## Finding the pressure at which K2NaAsCl6 (Fm-3m) reaches a target volume per atom

For K2NaAsCl6 (Fm-3m), which pressure brings the volume per atom to 24.12 Å³? We accept a result within 0.20 Å³. Calculations are done with r2SCAN, using VASP. Runs are possible only at 0, 1, 2 and 4 GPa.

First run: 0 GPa. Result: 27.27 Å³. We try 2 GPa next, because the value is too high and pressure lowers the volume per atom. The run gives 25.45 Å³.

Draw a straight line through the last two points. It hits the target near 3.5 GPa. The next run is at 4 GPa and gives 24.20 Å³. This meets the target of 24.12 Å³. The search took three runs.

Below are all the runs from above. They appear in the order in which they were made.

```
pressure (GPa)  volume per atom (Å³)
0                              27.27
2                              25.45
4                              24.20
```